Calculations with rigid-ion Morse in LAMMPS are used to find the biaxial strain in the (0001) plane at which the density of ZnGeO3 (R3c) equals 6.36 g/cm³ within 0.02 g/cm³. The choice is limited to -2, -1, 0, +1 and +2 %, since calculations are possible at these settings and at no others.

At -2 %, the first calculation gives 6.71 g/cm³.

It is known that stretching a crystal usually lowers its density. Because the current value is too high, the next run used -1 % and obtained 6.63 g/cm³.

A straight line through the last two runs reaches the target at about +2.4 %. The nearest available setting, +2 %, gives 6.37 g/cm³.

Since the result is within the tolerance, the search ends.